Finding the pressure that gives TaW3S8 (Pmm2) the wanted volume per atom

Using r2SCAN+D3(BJ) in VASP, I searched for the pressure at which the volume per atom of TaW3S8 (Pmm2) equals 17.6 Å³, within a tolerance of 0.1 Å³. The calculations can only be carried out at 0, 2, 4 and 8 GPa, so the answer is limited to these settings.

The starting point was 0 GPa, where the result was 18.3 Å³. It is known that pressure lowers the volume per atom. As the value was too high, the next run used 2 GPa, and the result was 17.6 Å³. As this is within the tolerance, no further runs were needed. The search took two runs in total.